Finding the pressure that gives InNi2 (P6_3/mmc) the wanted lattice parameter a

This entry searches for the pressure at which the lattice parameter a of InNi2 (P6_3/mmc) is 4.263 Å, allowing 0.003 Å. PET-OMat-S calculations in UPET supply the values. The setup allows runs at 0, 2, 4 and 6 GPa, with no settings in between or beyond these.

I start at 0 GPa, which gives 4.317 Å. The value so far is too high. Since pressure usually shortens the lattice parameters, the next run moves to 4 GPa, which gives 4.280 Å. A straight line through the last two runs reaches the target at about 5.8 GPa. The nearest available setting is 6 GPa, which gives 4.263 Å. The result is within the tolerance, so no further runs are needed. The search took three runs in total.